The task is to find the biaxial strain in the (11-20) plane at which CoPd (P3m1) has a volume per atom of 13.502 Å³, within 0.020 Å³. Calculations with PBE, run in VASP, provide the answer. The available runs cover -1, 0, +1 and +2 % and nothing in between.

Starting from 0 %, the calculation gives 13.336 Å³. So far the result is too low, and stretching a crystal usually gives it more volume. That points the search toward +1 %, where the value becomes 13.488 Å³. This lies close enough to the target to end the search.